We search for the share of Li replaced by Na that brings the band gap of LiF (rock salt) to 6.9 eV ± 0.1 eV, using PBE in CP2K 2026.2. Structure relaxation had been done beforehand with PBEsol. Runs are restricted to 0, 12.5, 62.5, 75 and 100 %, with no intermediate settings possible.

Starting from 12.5 % gives 8.5 eV.
The value is above the target. To see the direction of change, the next run is at 75 %, which gives 6.7 eV.
A straight line through the last two runs reaches the target at about 68 %. The nearest available setting is 62.5 %, which gives 6.9 eV.
This is within the tolerance, so the search ends after three runs.